The aim was to find, among 13 crystals that contain chlorine, a crystal with a band gap of 4.796 eV within 0.200 eV. Calculations used G0W0@PBE in ABINIT, one candidate after another. The crystal structures had been relaxed beforehand with PBE+D3(BJ). For each candidate, the table gives the known mean atomic mass.

| candidate | structure | mean atomic mass (u) |
|---|---|---|
| MgCl2 | CdI2 type | 31.74 |
| Li2CuBr2Cl | P3m1 | 45.45 |
| HgICl | P-4m2 | 120.98 |
| InAuCl4 | C2/m | 75.60 |
| MgCl2 | fluorite | 31.74 |
| Mg2BrCl3 | P3m1 | 39.14 |
| Ti2BrN2Cl | Pmm2 | 39.85 |
| TiZnCl2O2 | Pmm2 | 36.02 |
| ZnCl2 | P4_2/nmc | 45.43 |
| AlAuCl4 | C2/m | 60.96 |
| MgHgCl4 | P-4m2 | 61.12 |
| NaInCl4 | P3m1 | 46.60 |
| Zn2BrCl3 | P3m1 | 52.84 |

Among crystals that contain chlorine, a higher mean atomic mass mostly goes with a smaller band gap, according to earlier results. This trend guided the search.

1. We began with ZnCl2, which gives 6.119 eV.
2. The result exceeds the target. AlAuCl4, with its higher mean atomic mass of 60.96 u, gives 3.221 eV.
3. The linear estimate for the mean atomic mass is 52.52 u. Among those left, Zn2BrCl3 is closest, at 52.84 u. Its value is 4.929 eV.

This crystal meets the target of 4.796 eV, and the search ends.